At which biaxial strain in the (0001) plane does the longitudinal speed of sound of AlBN2 (R3m) reach 11.68 km/s, to within 0.04 km/s? Calculations with PBEsol in Quantum ESPRESSO can answer that. Not every setting is open to calculation. Runs can be carried out at -1.6, -0.8, 0, +0.8 and +1.6 % only.

The search opens at +0.8 %, with a result of 11.29 km/s. Since the result falls short and one run cannot tell the direction, another run at 0 % is made. The result is 11.51 km/s. Drawing a straight line through the last two results points to roughly −0.62 %. The closest setting on offer, −0.8 %, yields 11.70 km/s. This lands close enough to the target of 11.68 km/s, and the search stops there.